Here we look for a crystal with a maximum zone-centre phonon frequency without LO shift of 287.6 cm⁻¹, within 7.0 cm⁻¹, among 10 crystals that contain cadmium. One candidate at a time is calculated with PBEsol using GPAW 26.7.0.

Here is the volume per atom of every candidate, taken from earlier calculations:

| candidate | structure | volume per atom (Å³) |
|---|---|---|
| CdCoF4 | Cmmm | 13.3 |
| ZnCdSeS | Pmm2 | 23.4 |
| SrCdF4 | P4/mmm | 14.4 |
| MgCd2SeS2 | P3m1 | 25.0 |
| Cd2PbSe3 | I-4m2 | 31.3 |
| CaCdF4 | Cmmm | 15.4 |
| CdSiAs2 | I-42d | 23.7 |
| MnCdS2 | P3m1 | 22.9 |
| Li3Cd | Fm-3m | 17.8 |
| Cd4TeSeS2 | P3m1 | 27.6 |

Since earlier results for crystals that contain cadmium show that a larger volume per atom mostly comes with a lower maximum zone-centre phonon frequency without LO shift, the volume per atom gives us a hint about where to look. Starting with Cd2PbSe3, the calculation yields 178.5 cm⁻¹. That falls short, so the next candidate is CdSiAs2, with a smaller volume per atom of 23.7 Å³. Its result is 382.6 cm⁻¹. From the last two results, a linear estimate points to a volume per atom of roughly 27.2 Å³. We try Cd4TeSeS2, whose volume per atom of 27.6 Å³ is nearest, and obtain 285.0 cm⁻¹. That value is close enough to the target of 287.6 cm⁻¹, and this crystal is the one the search was after. It took three runs.